# Finding the pressure that gives Sr2CaWO6 (Fm-3m) the wanted change in volume per atom

Our question is this: which pressure brings the change in volume per atom of Sr2CaWO6 (Fm-3m) to −5.213 %, to within 0.200 %? To find out, we run calculations with PET-MAD-S 1.6+D3(BJ) in UPET 0.3.1. Only the settings 2, 4, 6 and 8 GPa can be used for the runs, so we have to pick from this list.

The calculation at 6 GPa comes first and gives −4.045 %. This value is above the target. With only one run, we cannot yet tell which direction helps, so we try 2 GPa next and get −1.452 %.

With a straight line through the two latest results, we expect the target near 7.8 GPa. The nearest setting we have is 8 GPa, and there we get −5.210 %. This falls within the tolerance, so the search is finished.